# The pressure at which ZnGeN2 (R3m) reaches the wanted lattice parameter a

We looked for the pressure that brings the lattice parameter a of ZnGeN2 (R3m) to 3.1659 Å, with a tolerance of 0.0030 Å, using PET-OMat-S in UPET 0.3.1. Our choice was restricted to the settings we could actually run, which were 0, 2.5, 5, 7.5 and 10 GPa.

We started at 5 GPa and got 3.1827 Å. Since pressure usually shortens the lattice parameters and our value was too high, it made sense to try 7.5 GPa next. That run gave 3.1668 Å. That lies within the tolerance of the target, so no more runs are needed.